### Finding the biaxial strain in the (001) plane that gives Sc3In2N5 (I4/mmm) a chosen maximum zone-centre phonon frequency without LO shift

This part searches for a value of the biaxial strain in the (001) plane that brings the maximum zone-centre phonon frequency without LO shift of Sc3In2N5 (I4/mmm) to 617 cm⁻¹. Results within 1 cm⁻¹ count as a match. The method is PBE, and the program is the unnamed code. The calculations can only be done at 0, +0.5, +1 and +1.5 %.

The search begins at +0.5 %. Here the result is 612 cm⁻¹.

So far the value is too low. A single run cannot show the direction. The next run is at +1.5 %. It gives 621 cm⁻¹.

A linear estimate from the last two runs puts the target near +1.06 %. The closest setting I can use is +1 %. The result there is 617 cm⁻¹.

This value is close enough to 617 cm⁻¹. No further runs are needed.